## Setting the mean nearest-neighbour distance of ScInCdO4 (R3m) by adjusting the thickness of a film with (11-20) faces

Using MACE-MPA-0 in MACE, we look for the thickness of a film with (11-20) faces that brings the mean nearest-neighbour distance of ScInCdO4 (R3m) to 2.0953 Å, within 0.0020 Å. The set of possible runs is fixed: 3.5, 5.2, 7 and 8.7 Å.

At 3.5 Å, the first value obtained is 2.0686 Å. The first setting tried sits at the edge of the range, and the result was too low. Only settings on one side are left to try. 7 Å comes next and yields 2.0944 Å. The result lies within the tolerance, which ends the search after two runs.